Transverse strain of K2SeBr6 (Fm-3m) as a function of strain along [111] under uniaxial stress

The task is to find the strain along [111] under uniaxial stress at which the transverse strain of K2SeBr6 (Fm-3m) reaches -0.47 %, within 0.05 %. MACE-MPA-0+D3(BJ) calculations in MACE provide the answer. The setup permits calculations at -2, -1, +1 and +2 % and at no other settings.

A first calculation at -1 % returns 0.26 %.

The current result is too high, and a crystal that is stretched in one direction usually shrinks across it. The search therefore tries +2 % next and obtains -0.45 %. This lies within the tolerance around the target of -0.47 %, so the search stops after two runs.